### Selenium-doped crystals: screening for a target change in volume per atom

The task is to find which of 12 selenium-doped crystals has a change in volume per atom of 2.451 %, within 0.090 %. The change in volume per atom is calculated for one candidate at a time with PET-OMAD-S in UPET. The table below lists the distance to the site's neighbours of the candidates, taken from previous calculations.

```
candidate   crystal structure                                                                defect  mean distance to neighbours (Å)
Zn2HgS3                  P3m1                                            Se-doped, cell of 36 atoms                             2.55
Ga3As2P                  Imm2                                            Se-doped, cell of 30 atoms                             2.54
AlGa3Sb2P2                 Cm                                            Se-doped, cell of 32 atoms                             2.57
CdZnS2                   P3m1                                            Se-doped, cell of 36 atoms                             2.51
TiN                    I4/mmm  Se-doped, −0.75% biaxial strain in the (001) plane, cell of 32 atoms                             2.33
Be2Cd3S5                  R3m                                            Se-doped, cell of 30 atoms                             2.57
AlAgAs2P2                  C2                                            Se-doped, cell of 24 atoms                             2.62
InP                      Imm2   Se-doped, −1.2% biaxial strain in the (110) plane, cell of 32 atoms                             2.71
GaSb              zinc blende                                            Se-doped, cell of 32 atoms                             2.61
ZnCdTe2                  P3m1                                            Se-doped, cell of 36 atoms                             2.59
AlInAsP                  Pmm2                                            Se-doped, cell of 32 atoms                             2.64
SbAsTe2S                  R3m                                            Se-doped, cell of 35 atoms                             2.93
```

Among selenium-doped crystals, a larger distance to the site's neighbours has in earlier results mostly gone with a smaller change in volume per atom, and the selection is made accordingly.

Starting with Se-doped AlInAsP, the result was 0.889 %. Too low. Following the rule of thumb, Se-doped CdZnS2 was chosen next for its smaller distance to the site's neighbours of 2.51 Å, and it gave 0.804 %. The result for Se-doped CdZnS2 moved away from the target, contrary to the rule of thumb. The distance to the site's neighbours is evidently not the sole factor. The search continues. As the value is too low, the search moved to a smaller distance to the site's neighbours, choosing Se-doped TiN (2.33 Å). The calculation gave 2.422 %. The result matches the target of 2.451 %, so this is the crystal that was looked for. The search took three runs.